The search covers 15 crystals that contain copper. Target: a transverse speed of sound of 3.02 km/s, within 0.07 km/s. Each run is one PET-MAD-S 1.6 calculation in UPET for one candidate. We already have the mean atomic mass for all candidates. They are listed here.

```
candidate,structure,mean atomic mass (u)
InCuAgSn,Pm,101
Al3Cu,Cu3Au type,36
CuAuGe2,P-3m1,101
Cd2Cu4Si2TeSe7,Cm,76
Cu4TeSeS2,P3m1,66
NbCu5,P6_322,68
CuAgSn,R3m,97
CuAuSn2,P-3m1,124
CuAgBr2,P-4m2,83
TiAlCuW,F-43m,81
HfCuN2,P3m1,68
Al2CuRh,P3m1,55
MgCu2Se2,P-4m2,62
CuAg2Sn,P2_1/m,99
CuAuSn2,R3,124
```

In crystals that contain copper, mean atomic mass and transverse speed of sound mostly move in opposite directions: a higher mean atomic mass goes with a lower transverse speed of sound. Earlier results show this, and we use it here.

The search begins with Al3Cu, which gives 3.25 km/s. Too high. We move to a higher mean atomic mass and pick Al2CuRh, whose mean atomic mass is 55 u. This gives 2.99 km/s. This is the crystal we wanted. It took two runs.